The question is at which share of Nb replaced by Ta the bulk modulus of ScNb3Re2 (Imm2) reaches 200.7 GPa, within 0.9 GPa. I answered it with PET-OMAD-S calculations in UPET 0.3.1. We can run the calculations at 0, 33.3, 66.7 and 100 % and at no other setting.

A first calculation at 33.3 % returns 194.7 GPa. Too low, and one result says nothing about the direction. The next run, at 66.7 %, gives 198.4 GPa. A straight line through the last two runs reaches the target at about 87 %. The nearest available setting is 100 %, which gives 202.7 GPa. There is no setting between 66.7 % and 100 %, and the target of 200.7 GPa sits between their results without either being within the tolerance. The closest is 100 %, giving 202.7 GPa. A linear estimate for the target is about 85 %.